I looked for a crystal among 10 crystals of space group P3m1 whose effective electron mass is 0.29 mₑ, allowing 0.01 mₑ either way, using AM05 in SIESTA on one candidate at a time. The geometries come from an earlier relaxation with PBEsol. Earlier calculations give the following minimum direct gap for the candidates:

| candidate | minimum direct gap (eV) |
|---|---|
| AlGa3In2P6 | 0.84 |
| TiSiC2 | 0.69 |
| Zn2SeS | 1.75 |
| Y2GaN3 | 1.60 |
| Mg4TeSe2S | 1.56 |
| Cs3BiSbBr9 | 2.11 |
| Sc2GaN3 | 2.47 |
| LaLuO3 | 4.36 |
| MgZn3O4 | 1.29 |
| Zn4TeSe2S | 0.49 |

The choice is guided by earlier results for crystals of space group P3m1, where a larger minimum direct gap has mostly come with a larger effective electron mass. The first run, on LaLuO3, gives 1.10 mₑ. That is too high, so I take a crystal with a smaller minimum direct gap: MgZn3O4, with 1.29 eV. It gives 0.22 mₑ. The last two results define a straight line that reaches the target at a minimum direct gap of about 1.53 eV. Of the candidates not yet calculated, Mg4TeSe2S (1.56 eV) is closest, and its result is 0.22 mₑ. That is too low, so I take a crystal with a larger minimum direct gap: Y2GaN3, with 1.60 eV. It gives 0.29 mₑ. So this is the one, found after four runs.